## Finding the pressure that gives NaBrF (I4/mmm) a desired band gap

At which pressure does the band gap of NaBrF (I4/mmm) come to 0.44 eV, within a tolerance of 0.01 eV? To answer this, a series of PBEsol calculations was run in FLEUR MaX-R8.1. Before these calculations were carried out, the crystal structures had been relaxed with a different method, LDA. Calculations are available only at 0, 1.5, 3 and 4.5 GPa, so the answer can be given only in terms of these settings.

The first run, at 3 GPa, gives 0.50 eV. The value lies above the target, but one run alone cannot show which way to go, and a second run at 4.5 GPa therefore follows. It gives 0.44 eV. No further calculation is required, as this result already lies within the tolerance.